**Which of the films that contain aluminium has the wanted work function**

Goal: among 12 films that contain aluminium, find one whose work function is 4.459 eV within 0.030 eV. Calculations use PBE in the unnamed plane-wave code, one crystal at a time. Here is the mean nearest-neighbour distance of each candidate, taken from earlier calculations.

```
candidate          crystal structure                     film  mean nearest-neighbour distance (Å)
AlGa2P2N(010)                      –   12 Å, N at the surface                                2.152
Al3Ga2(010)                     C2/m                    7.4 Å                                2.799
Zr2Al(101)                    I4/mcm                    4.2 Å                                2.832
Al3Ag(010)                      P2/c                   11.5 Å                                2.796
AlRu(110)                  CsCl type                    4.2 Å                                2.576
Mn4Al2BiSb(100)                    –  10 Å, Bi at the surface                                2.594
TiNbAl2Ru4(10-10)               R-3m                    6.3 Å                                2.521
Al4CuIr(11-20)                  R-3m                    4.1 Å                                2.460
AlCu3(110)                     Fm-3m                    4.1 Å                                2.536
Al4Cu3(100)                     C2/m                    8.8 Å                                2.588
Al2CuIr(110)                    Cmme                    6.5 Å                                2.533
TiAl6Mo(010)                    C2/m                    9.5 Å                                2.666
```

For films that contain aluminium, those with a larger mean nearest-neighbour distance mostly have a smaller work function. We use this to choose the next candidate.

First candidate: Zr2Al(101), with 3.835 eV. That falls short. A smaller mean nearest-neighbour distance should help, so we take TiNbAl2Ru4(10-10) with 2.521 Å. It yields 4.198 eV. The value is below the target. We move to a smaller mean nearest-neighbour distance and try Al4CuIr(11-20) (2.460 Å), which gives 4.457 eV. This crystal fits, and the search is done after three runs.